## Share of Te replaced by Se as a means to set the mean nearest-neighbour distance of PbTe (rock salt)

For PbTe (rock salt), the mean nearest-neighbour distance is to reach 3.21 Å, within 0.01 Å. The share of Te replaced by Se needed for this is found with PBE calculations in ABINIT 10.8.3. Runs are available only at 0, 25, 50, 75 and 100 %.

The first run, at 75 %, gives 3.16 Å. This is below the target. A second run, at 25 %, is needed to find the direction. It gives 3.24 Å. By a linear estimate from the last two runs, the target lies at about 44 %. The next run is at 50 %, the closest setting. It gives 3.20 Å. That is within the tolerance, so no further run is needed.

All runs described above are collected in the following table. They appear in the order of calculation.

| share replaced (%) | mean nearest-neighbour distance (Å) |
|---|---|
| 75 | 3.16 |
| 25 | 3.24 |
| 50 | 3.20 |